The question is which of 13 antimony-doped crystals that contain arsenic has a change in volume per atom of 0.976 %, within 0.040 %. We calculate the change in volume per atom one candidate at a time with MACE-MPA-0 in MACE. Here is the distance to the site's neighbours of each candidate, taken from earlier calculations:

| candidate | crystal structure | defect | mean distance to neighbours (Å) |
|---|---|---|---|
| GaIn5As3N3 | P31m | Sb-doped, cell of 36 atoms | 2.74 |
| Al3Ga4BAs4N4 | P3m1 | Sb-doped, cell of 32 atoms | 2.56 |
| ZnAlAsSe | R3m | Sb-doped, cell of 28 atoms | 2.57 |
| HfMoAs2 | Imm2 | Sb-doped, cell of 36 atoms | 2.74 |
| HfMoAs4 | Cm | Sb-doped, cell of 36 atoms | 2.93 |
| BaRu2As2 | I4/mmm | Sb-doped, cell of 25 atoms | 2.61 |
| MgSnAs2 | I-42d | Sb-doped, cell of 32 atoms | 2.77 |
| Cu3AsSe4 | I-42m | Sb-doped, cell of 32 atoms | 2.63 |
| GaAs | wurtzite | Sb-doped, cell of 36 atoms | 2.68 |
| Ga5BAs6 | Pmm2 | Sb-doped, cell of 24 atoms | 2.61 |
| RbZn4As3 | P4/mmm | Sb-doped, cell of 32 atoms | 2.79 |
| Cu3AsS4 | I-42m | Sb-doped, cell of 32 atoms | 2.59 |
| CdSnAs2 | I-42d | Sb-doped, cell of 32 atoms | 2.69 |

For antimony-doped crystals that contain arsenic, earlier results point to a trend: as the distance to the site's neighbours goes up, the change in volume per atom mostly goes down. So a larger distance to the site's neighbours suggests a smaller change in volume per atom, and we pick accordingly. We start with Sb-doped Cu3AsS4. Its change in volume per atom is 2.405 %. Too high. Next is Sb-doped RbZn4As3, whose distance to the site's neighbours is larger at 2.79 Å, and it gives 1.231 %. That is too high, so we move to a crystal with a larger distance to the site's neighbours: Sb-doped HfMoAs4, at 2.93 Å. It gives 0.947 %. So this is the one, and the search ends here.